# Adjusting the biaxial strain in the (001) plane to reach a target mean nearest-neighbour distance in LuH2 (fluorite)

In this example, the biaxial strain in the (001) plane is sought at which the mean nearest-neighbour distance of LuH2 (fluorite) reaches 2.159 Å, within 0.001 Å. The question is answered by calculations with r2SCAN in VASP. Runs are restricted to a fixed set of settings, namely -3, -2, -1 and 0 %.

At 0 %, the first run gives 2.167 Å. A value that is too high has been obtained. As stretching a crystal usually moves its atoms apart, the next run is made at -2 %. This run yields 2.151 Å. If a straight line is drawn through the last two results, the target is reached at about -1.0 %. The run is made at the nearest available setting, -1 %, and gives 2.159 Å. The result is close enough to the target, 2.159 Å, and no further runs are needed. In total, three runs were made.